The aim is to identify, among 15 films that contain oxygen, a crystal whose ionisation energy is 7.81 eV within 0.20 eV. Calculations with LDA in SIESTA are performed on one candidate at a time. Structural relaxation preceded these calculations and was performed with r2SCAN. For each candidate the band gap is known from prior calculations, as set out below.

| candidate | crystal structure | film | band gap (eV) |
|---|---|---|---|
| Sr2Ca2BiSbO(100) | I4mm | 9.5 Å | 0.472 |
| TaAlO4(100) | C2/m | 5.8 Å | 4.132 |
| GeO2(101) | rutile | 7.3 Å | 1.795 |
| KTcO4(001) | I4_1/a | 9.4 Å | 3.412 |
| HfNbO4(100) | P-42_1m | 9.6 Å | 0.444 |
| Al2O3(11-20) | R3m | 9.0 Å | 3.362 |
| InGaZnO4(11-20) | R3m | 8.2 Å | 1.456 |
| Ca4Bi2O(100) | I4/mmm | 4.7 Å | 1.060 |
| MgZn2Cd3O6(10-10) | P31m | 5.1 Å | 1.389 |
| Nb2O5(010) | Pmmn | 12.9 Å | 1.234 |
| TiO2(001) | rutile | 5.9 Å | 2.622 |
| ZnCdO2(010) | Cm | 6.8 Å | 0.981 |
| MgHf2O5(001) | Cmcm | 15.5 Å | 3.845 |
| Al4GeO8(001) | C2/m | 22.7 Å | 2.049 |
| SiO2(100) | rutile | 8.4 Å | 4.656 |

For films that contain oxygen, the band gap and the ionisation energy have been found to rise together in most cases, which informs the selection of the next candidate. The first candidate is TiO2(001), and its ionisation energy comes out at 6.86 eV. The value lies below the target. The next candidate is therefore KTcO4(001), with a larger band gap of 3.412 eV, and its calculation yields 7.71 eV. The value lies within the tolerance of the target, and the crystal sought has been identified after two runs.